Search over biaxial strain in the (001) plane for a target volume per atom in LiBiTeO6 (Imma)

The search described below seeks the biaxial strain in the (001) plane at which LiBiTeO6 (Imma) has a volume per atom of 15.611 Å³, within 0.010 Å³, with every run done with r2SCAN in the unnamed plane-wave code. Runs are available at 0, +0.5, +1 and +1.5 % and at no other settings, which means the setting in question can only be one of these.

Starting at 0 %, the calculation gives 15.417 Å³. It is known that stretching a crystal usually gives it more volume. With the current value too low, this pointed the search toward +0.5 %, and the run there gave 15.512 Å³. From a straight line through the last two runs, the target should be reached at about +1.02 %. The next run is therefore made at +1 %, the nearest setting available, and gives 15.608 Å³. Since the value is within the tolerance, the search ends at this run, having used three runs in total.